One of 14 crystals that contain cobalt is wanted with an elastic constant C11 of 235 GPa, within 9 GPa. Candidates are calculated one at a time with LDA, using the unnamed plane-wave code. Earlier calculations already provide the formation energy of each candidate, listed in the table below.

| candidate | structure | formation energy (eV/atom) |
|---|---|---|
| CoPt7 | Fm-3m | -0.0130 |
| CaCoNiSi2 | I-4m2 | -0.7172 |
| FeCo | CsCl type | 0.0231 |
| FeCo2Ni | P4/mmm | -0.0108 |
| Mn4FeCo3 | P4/mmm | 0.1179 |
| LaCo2Ge | R-3m | -0.4324 |
| AlCo2Mo | Heusler | -0.2132 |
| Al3Co | P4/mmm | -0.3085 |
| MnCoRhGe | F-43m | -0.2296 |
| Sc2GaCo | P4/mmm | -0.5552 |
| ZnCo6GeC2 | P4/mmm | -0.1279 |
| Mn4Co3Ni | P4/mmm | 0.1441 |
| CaCoNiSn2 | I-4m2 | -0.3193 |
| TiCoNiSi6 | I4mm | -0.4971 |

The choice is guided by a trend seen in earlier results for crystals that contain cobalt: those with a higher formation energy mostly have a higher elastic constant C11 as well.

1. First in line is FeCo, with a calculated elastic constant C11 of 320 GPa.
2. The value lies above the target. A lower formation energy is needed, and AlCo2Mo, with -0.2132 eV/atom, gives 241 GPa.

The search ends with AlCo2Mo, which gives 241 GPa, close enough to 235 GPa, after two runs in all.